# Solution: choosing the biaxial strain in the (001) plane that gives ZnCdCu4Sn2S8 (C2) its wanted minimum direct gap

Sought is the biaxial strain in the (001) plane that brings the minimum direct gap of ZnCdCu4Sn2S8 (C2) to 0.414 eV, to within 0.003 eV, as calculated with r2SCAN in VASP 6.6.1. The setting must be one of -2, -1, 0, +1 and +2 %, as no other runs are possible.

To begin, 0 % is tried, giving 0.389 eV. The result lies below the target. To find the direction, a second run is made at −1 %: 0.406 eV. Since the last step helped but fell short, −2 % comes next. It gives 0.414 eV. Since this lies within the tolerance of the target value, no further runs are needed.